### Target band gap in films with (10-10) faces that contain oxygen: candidate search

12 films with (10-10) faces that contain oxygen are candidates. Goal: band gap 1.2 eV within 0.1 eV. The band gap of each is computed in turn with r2SCAN in VASP 6.6.1.

The table below lists the mean nearest-neighbour distance of every candidate, taken from earlier calculations.

| candidate | crystal structure | film | mean nearest-neighbour distance (Å) |
|---|---|---|---|
| YAuO2(10-10) | P6_3/mmc | 12.2 Å | 2.07 |
| ScAl2GaO6(10-10) | P-3m1 | 10.9 Å | 1.87 |
| SiO2(10-10) | R32 | 4.6 Å | 1.60 |
| MgZnO2(10-10) | R-3m | 4.3 Å | 1.89 |
| GaSiO3(10-10) | P-31m | 8.1 Å | 1.73 |
| AlInO3(10-10) | P6_3/mmc | 11.4 Å | 1.91 |
| ZnO(10-10) | wurtzite | 11.2 Å | 1.92 |
| LiGaPb2O6(10-10) | P-31m | 4.7 Å | 1.98 |
| KAlMo2O8(10-10) | P-3m1 | 9.7 Å | 1.81 |
| MgO(10-10) | wurtzite | 5.7 Å | 1.89 |
| HfGeO4(10-10) | P6_3mc | 5.2 Å | 1.77 |
| Sc2CO(10-10) | R-3m | 3.7 Å | 2.09 |

Among films with (10-10) faces that contain oxygen, a larger mean nearest-neighbour distance mostly goes with a smaller band gap, according to earlier results. The search uses this.

Candidate 1, AlInO3(10-10): band gap 1.8 eV.

A candidate with a larger mean nearest-neighbour distance should bring the value down. The next one is LiGaPb2O6(10-10), whose mean nearest-neighbour distance is 1.98 Å, and it gives 0.5 eV.

Linear estimate: target at mean nearest-neighbour distance ≈ 1.94 Å. The closest remaining candidate, ZnO(10-10) at 1.92 Å, gives 1.3 eV.

This crystal matches the target of 1.2 eV. The search ends after three runs.